This entry searches 12 films with (11-20) faces for a surface energy of 0.322 J/m², allowing a deviation of 0.060 J/m². Each candidate is calculated separately with PBEsol in GPAW 26.7.0.

Listed below is the mean nearest-neighbour distance of each candidate, as found in earlier calculations.

| candidate | crystal structure | film | mean nearest-neighbour distance (Å) |
|---|---|---|---|
| KNaI2(11-20) | R-3m | 7.1 Å | 3.209 |
| SrCdF4(11-20) | R-3m | 7.9 Å | 2.301 |
| PbS(11-20) | NiAs type | 8.1 Å | 2.752 |
| CuRhO2(11-20) | R-3m | 7.7 Å | 1.873 |
| TiSiC2(11-20) | P3m1 | 6.5 Å | 1.869 |
| CdZnS2(11-20) | R3m | 3.9 Å | 2.295 |
| Cd2SeS(11-20) | R3m | 6.3 Å | 2.500 |
| Al2Co(11-20) | P-3m1 | 6.9 Å | 2.384 |
| PtTeSe(11-20) | P3m1 | 7.8 Å | 2.511 |
| TaGe2Sb(11-20) | R3m | 3.7 Å | 2.509 |
| GaAlSb2(11-20) | R3m | 6.5 Å | 2.651 |
| GaAlAs2(11-20) | P3m1 | 8.0 Å | 2.434 |

The selection is guided by a trend found earlier for films with (11-20) faces: those with a larger mean nearest-neighbour distance tend to have a lower surface energy.

Starting with Al2Co(11-20), one obtains a surface energy of 1.773 J/m². This is too high, so a crystal with a larger mean nearest-neighbour distance is taken next: KNaI2(11-20), whose mean nearest-neighbour distance is 3.209 Å. It gives 0.202 J/m². Since the value is too low, GaAlSb2(11-20) is calculated next, its mean nearest-neighbour distance (2.651 Å) being smaller. The result is 0.621 J/m². The value lies above the target. The search therefore turns to PbS(11-20), whose mean nearest-neighbour distance of 2.752 Å is larger, and obtains 0.336 J/m². Its value lies within the tolerance, and this crystal is accordingly the one that was sought. The search required four runs.